## Finding the biaxial strain in the (0001) plane at which TaWSe2S2 (P-6m2) reaches a target mean nearest-neighbour distance

At which biaxial strain in the (0001) plane the mean nearest-neighbour distance of TaWSe2S2 (P-6m2) comes to 2.489 Å, within 0.002 Å, is settled here by calculations with r2SCAN+D3(BJ) in VASP 6.6.1. Within this work, runs are possible at -1.5, 0, +1.5 and +3 % and at no other settings.

First, 0 % is tried, giving 2.498 Å. It is known that stretching a crystal usually moves its atoms apart. With the present value too high, the next run therefore uses -1.5 %, which yields 2.488 Å.

The tolerance is satisfied at this point, which concludes the search. Between the runs, interpolation places exactly 2.489 Å at about -1.35 %.